Problem: at which strain along [11-20] under uniaxial stress does the volume per atom of AlN (wurtzite) reach 10.498 Å³, within 0.006 Å³? We answer this with PBE calculations in VASP 6.6.1. Calculations are available only at the following settings: -2.25, -1.5, -0.75 and 0 %.

The first run, at 0 %, gives 10.631 Å³.
Recall that stretching a crystal usually gives it more volume. The value so far being too high, the next run takes -0.75 %, and the result is 10.589 Å³.
Drawing a straight line through the last two points gives an estimate of about -2.38 %. We run the nearest setting, -2.25 %, and get 10.502 Å³.
We have reached the target of 10.498 Å³ within the tolerance, so we stop.